This search looks for the biaxial strain in the (0001) plane at which Al4InAs2P3 (R3m) reaches a density of 3.341 g/cm³, within 0.005 g/cm³. I ran the calculations with GFN1-xTB in tblite 0.8.0. Only the settings 0, +0.8, +1.6 and +2.4 % are open to me for calculations.

The first run, at 0 %, gave 3.448 g/cm³. The value so far is too high. Since stretching a crystal usually lowers its density, I moved to +0.8 %, which gave 3.411 g/cm³.

The linear estimate from the two latest runs is +2.31 %. Taking the nearest setting, +2.4 %, I obtained 3.338 g/cm³. The result lies within the tolerance of the target, so no further runs are needed.